### Crystals that contain magnesium with a prescribed minimum direct gap

Search among 12 crystals that contain magnesium for a minimum direct gap of 1.08 eV, within 0.10 eV. Each candidate is calculated separately with WC, using GPAW. Before these calculations, the structures were relaxed with PBE. For each candidate, the mean atomic mass is already available:

```
candidate    structure  mean atomic mass (u)
Mg3Zn2Be3S8       C2/m                  30.4
MgCd2Se2S         Imm2                  73.2
MgZn2HgSe4        Pmm2                  83.9
CaMgH4          P2_1/m                  11.4
MgZn3O4             Cm                  35.6
MgZn2CdO4           Pm                  41.4
MgZnO2          Pmn2_1                  30.4
MgZnCdO3          P3m1                  41.7
MgH4Cl2O2         C2/m                  14.6
MgCr2O4           Cmcm                  27.5
MgTiO3            C2/m                  24.0
MgZrO3              Cm                  32.7
```

Among crystals that contain magnesium, a higher mean atomic mass has mostly gone with a smaller minimum direct gap in earlier results. The search uses this as a guide.

The first candidate is CaMgH4. Its minimum direct gap comes out at 3.00 eV.

Too high, so a higher mean atomic mass is chosen: MgZn2CdO4, at 41.4 u. Result: 0.67 eV.

A line through the last two points meets the target at a mean atomic mass of about 36.1 u. MgZn3O4, with 35.6 u, lies closest and yields 1.17 eV.

The result is within the tolerance, so this is the crystal that was looked for.